The biaxial strain in the (001) plane that gives RuO2 (rutile) a chosen strain normal to the plane

For RuO2 (rutile), the strain normal to the plane depends on biaxial strain in the (001) plane. The aim is a value of 2.3 %, within 0.2 %. The calculations are done with PBEsol in VASP. The settings at which a calculation may be performed are restricted to -3, -1.5, +1.5 and +3 %.

The search begins at +1.5 %. There the value is -1.2 %. So far the result was too low. It is known that a crystal that is stretched in a plane usually gets thinner across it. That pointed to -3 % as the next setting. The run gave 2.2 %. The value is close enough to the target. No further runs are needed.